### Search over biaxial strain in the (0001) plane for a target volume per atom in TaNb2N3 (R32)

For TaNb2N3 (R32), we vary the biaxial strain in the (0001) plane until the volume per atom matches 10.125 Å³ within 0.030 Å³. All runs use PBEsol in VASP. The available settings are limited to -3, -2, -1 and 0 %.

Our starting point is 0 %, with a result of 10.649 Å³.

So far the result is too high. From physics, stretching a crystal usually gives it more volume. This points to −2 %, and the run gives 10.308 Å³.

A linear estimate from the last two runs places the target near −3.1 %. We run the closest available setting, −3 %, and obtain 10.142 Å³.

The result meets the target of 10.125 Å³ within the tolerance, so the search stops after three runs.